### Tuning the volume per atom of LaAs (rock salt): a search over strain along [110] under uniaxial stress

At which strain along [110] under uniaxial stress does the volume per atom of LaAs (rock salt) come to 28.686 Å³, within 0.009 Å³? Calculations with PBEsol, run in VASP, are used to find out. Calculations are available only at 0, +0.5, +1 and +1.5 %.

The initial calculation, at +1 %, returns 28.630 Å³. At this stage the result is too low. It is known that stretching a crystal usually gives it more volume, so the search moved to +1.5 %, which gave 28.688 Å³.

That is close enough to the target of 28.686 Å³, and the search stops after two runs. An interpolation between the runs puts the point of exactly 28.686 Å³ at roughly +1.483 %.